We ask at which share of S replaced by Te the formation energy of Cd3SeS2 (Cm) reaches -0.7757 eV/atom, within 0.0080 eV/atom, and answer this with r2SCAN calculations in VASP 6.6.1. Runs are available at 0, 25, 50, 75 and 100 % and at no other settings.

At 50 %, the starting point, the result is -0.6828 eV/atom. This is too high, and a single run does not tell us which way to go, so we made a second run at 75 %. It gives -0.6458 eV/atom. The last step went the wrong way, so the next run is on the other side, at 25 %. It gives -0.7250 eV/atom. The direction was right, but the step was too small. A run at 0 % gives -0.7772 eV/atom. The run at 0 % gives -0.7772 eV/atom, which meets the target, so we stop here after four runs.